Which pressure gives MgZnSeS (P3m1) the volume per atom we want

So for MgZnSeS (P3m1), we're looking for the pressure where the volume per atom comes out at 22.13 Å³, within 0.09 Å³. The runs are r2SCAN, done in VASP. The choices are 0, 1.5, 3 and 6 GPa. Those are the only settings we can run.

We start at 0 GPa. That gives 22.70 Å³.

The last value was too high. We know pressure lowers the volume per atom. That tells us the side to search. 1.5 GPa is next, and it gives 22.18 Å³. That is close enough to 22.13 Å³. The search is done after two runs.